## Selecting a crystal from the crystals of three elements by its effective hole mass

To find a crystal among 8 crystals of three elements with an effective hole mass of 0.26 mₑ (within 0.02 mₑ), candidates were calculated one after another at the AM05 level using ABINIT 10.8.3. The crystal structures used in these calculations had previously been relaxed at the PBEsol level.

Table entries below give the minimum direct gap of each candidate as known from earlier calculations.

| candidate | structure | minimum direct gap (eV) |
|---|---|---|
| LiNbO2 | P6_3/mmc | 1.66 |
| SiGe3C4 | P-43m | 1.69 |
| B4AsP3 | I-42m | 1.27 |
| MgZnO2 | Pm | 1.79 |
| InBN2 | P-4m2 | 0.86 |
| AlB2As3 | Imm2 | 0.68 |
| SrTiN2 | P4/nmm | 0.70 |
| LiBeSb | P4/nmm | 0.80 |

The choice among the candidates is guided by earlier results for crystals of three elements, in which a larger minimum direct gap mostly came with a larger effective hole mass. For the first candidate, SrTiN2, the calculation gives 0.35 mₑ. The value lies above the target, and the next candidate, AlB2As3, has a smaller minimum direct gap of 0.68 eV. It yields 0.24 mₑ. With this result, the search has found the crystal it was looking for, after two runs.